## Tuning the volume per atom of GaSb (wurtzite) by strain along [11-20] under uniaxial stress

We look for the strain along [11-20] under uniaxial stress that brings the volume per atom of GaSb (wurtzite) to 29.890 Å³, to within 0.040 Å³, calculating with PBE+D3 in CP2K 2026.2. Only the settings -1.2, 0, +1.2 and +2.4 % were available for the calculations.

The first run, at 0 %, gives 29.616 Å³. The value so far is too low. Since stretching a crystal usually gives it more volume, the next setting should lie on the side that corrects this, so we try +1.2 %, which gives 29.809 Å³.

The step helped but fell short, so we push on to +2.4 %. The result is 29.998 Å³. The settings +1.2 % and +2.4 % are neighbours, and the target of 29.890 Å³ lies between their results, yet neither result falls within the tolerance. The closer of the two is +1.2 %, with 29.809 Å³. A straight line between the two results reaches 29.890 Å³ at about +1.7 %.